### Search over pressure for a chosen mean nearest-neighbour distance in H2SeC6S2I2 (P-1)

This section records a search for the pressure that brings the mean nearest-neighbour distance of H2SeC6S2I2 (P-1) to 1.489 Å, with a tolerance of 0.001 Å. All runs use r2SCAN+rVV10 in the unnamed code. Calculations are available only at the following settings: 0, 2, 4, 6 and 8 GPa.

A first calculation at 0 GPa gives 1.496 Å.
The next run uses 4 GPa and gives 1.489 Å. This choice follows from the value so far being too high, since pressure usually brings the atoms closer together.
The result agrees with the target of 1.489 Å within the tolerance, so the search stops here.